# Searching crystals that contain sulfur for a given band gap

Calculations with GLLB-SC, run in GPAW, are made one candidate at a time to find which of 11 crystals that contain sulfur reaches a band gap of 4.542 eV, within 0.200 eV. These calculations start from structures that had already been relaxed with PBEsol. The candidates and their known values of the mean atomic mass are given below.

\begin{tabular}{lr}
\hline
candidate & mean atomic mass (u) \\
\hline
Pb4SeS3 (Pm-3m) & 125.49 \\
Zn4TeSe2S (Pmm2) & 72.39 \\
Mg6SeS5 (P31m) & 32.09 \\
GeSnSeS3 (P1) & 61.08 \\
Li2S (antifluorite) & 15.31 \\
Pb3Se2S (P-3m1) & 135.27 \\
Na6AsPSe4S4 (P1) & 43.00 \\
KCu3S2 (C2/m) & 48.98 \\
ZnCdHg2S4 (P3m1) & 88.40 \\
ZnCd5SeS5 (P2) & 72.23 \\
KYS2 (R-3m) & 48.03 \\
\hline
\end{tabular}

Within crystals that contain sulfur, those with a higher mean atomic mass have mostly shown a smaller band gap in earlier results, and this guides the search.

First in line is ZnCd5SeS5, with a calculated value of 2.289 eV. The result lies below the target. The next candidate therefore has a lower mean atomic mass: Mg6SeS5, at 32.09 u, which gives 6.027 eV. A linear estimate based on the last two results points to a mean atomic mass of about 48.04 u, and KYS2, the nearest remaining candidate at 48.03 u, yields 4.419 eV. The result is close enough to 4.542 eV, so this crystal is the one the search was looking for.